Locating a target width of the top valence band for ZnSiP2 (chalcopyrite) by scanning the uniaxial strain along z

We determine the uniaxial strain along z at which the width of the top valence band of ZnSiP2 (chalcopyrite) reaches 1.30 eV within 0.01 eV, using PBE calculations in the unnamed code. The accessible settings are limited to -3, -2.25, -1.5, -0.75 and 0 %.

At -3 %, the initial calculation yields 1.33 eV. An initial calculation at the limit of the range gave a value above the target. Only settings in one direction are therefore left, and -1.5 % follows with 1.27 eV. The linear estimate from the last two runs is about -2.25 %. At -2.25 %, nearest to it, the result is 1.30 eV. The result agrees with the target of 1.30 eV within the tolerance, and the search is complete.